For MgTiO3 (R-3), the thickness of a film with (0001) faces giving an electron affinity of 2.357 eV (within 0.003 eV) is determined by a series of PBEsol runs in Quantum ESPRESSO. No settings other than 4.6, 9.2, 13.9 and 18.5 Å were considered in the runs.

The search is started at 9.2 Å, which gives 2.311 eV. As the result is too low and its dependence on the setting is not yet known, 18.5 Å is tried as a second point. It yields 2.358 eV. With this, the tolerance is satisfied. In total, two runs were made.